We looked for the pressure at which the volume per atom of WMoSeS3 (P3m1) comes to 17.41 Å³, give or take 0.04 Å³. All runs were done with GFN1-xTB in tblite. We only have calculations at 0, 1, 2 and 3 GPa, so those are the settings to choose from.

At 0 GPa, the first result is 17.73 Å³.

So far the result is too high. We know that pressure lowers the volume per atom, so the search moves to 2 GPa. That run gives 17.15 Å³.

A linear estimate from the last two runs points to about 1.1 GPa. We use 1 GPa, the closest setting available, and get 17.42 Å³.

That counts as a match for the target, and the search ends here after three runs.